The question addressed here is which of 12 crystals that contain tantalum has a bulk modulus of 208.1 GPa, within 5.0 GPa. The bulk modulus is calculated for one candidate at a time with PET-OMat-S in UPET 0.3.1.

Previous calculations have established the formation energy of each candidate, and these values are summarized in the table.

| candidate | structure | formation energy (eV/atom) |
|---|---|---|
| Ti3Ta2NbC6 | C2/m | -0.792 |
| HfTa4W2C7 | R3m | -0.456 |
| TaRh6W | P4/mmm | -0.427 |
| Ta2W2MoN5 | C2 | -0.663 |
| TaMnAlRh | F-43m | -0.571 |
| Ta3NbN4 | Imm2 | -1.187 |
| TiTaSi2 | R-3m | -0.279 |
| TaNb5C2N4 | Cm | -0.809 |
| TaAl2W3Mo2 | C2 | -0.109 |
| TaWMoC2 | R3m | -0.159 |
| Ta3NbC4 | Cmmm | -0.615 |
| TaV5Si2C4 | P-3m1 | -0.562 |

The choice of candidates rests on earlier findings for crystals that contain tantalum, according to which their formation energies and bulk moduli mostly vary in opposite directions.

1. The search begins with TaWMoC2, for which the calculation gives 279.8 GPa.
2. This result is too high, so a crystal with a higher formation energy is taken next: TaAl2W3Mo2, whose formation energy is -0.109 eV/atom. It gives 211.3 GPa.

The value lies within the tolerance of the target, and the crystal sought has been identified after two runs.